The task here is to find the pressure that brings the mean nearest-neighbour distance of ZrTiN2O (Cm) to 2.020 Å, with a tolerance of 0.002 Å. The answer comes from calculations with PBEsol using VASP. Calculations are available only at the following settings: 0, 5, 10 and 20 GPa.

The search begins at 10 GPa, where the result is 2.008 Å.
The value so far is too low. Since pressure usually brings the atoms closer together, the next setting should lie on the side this indicates, so we try 0 GPa. It gives 2.031 Å.
If we draw a straight line through the last two results, it meets the target near 4.8 GPa. We run at 5 GPa, the closest setting available, and obtain 2.019 Å.
With this, the target of 2.020 Å is met within the tolerance, and the search is complete.